## Tuning the lattice parameter a of InAs (zinc blende) by pressure

At which pressure does the lattice parameter a of InAs (zinc blende) reach 6.06 Å, within 0.01 Å? We answer this with PET-MAD-S 1.6 calculations in UPET 0.3.1. The choice of settings is limited to 0, 1, 2, 3 and 4 GPa.

The first run, at 0 GPa, gives 6.10 Å. So far the result is too high. We know that pressure usually shortens the lattice parameters. This points to 1 GPa as the next setting, which gives 6.07 Å. This meets the target of 6.06 Å within the tolerance, and the search stops.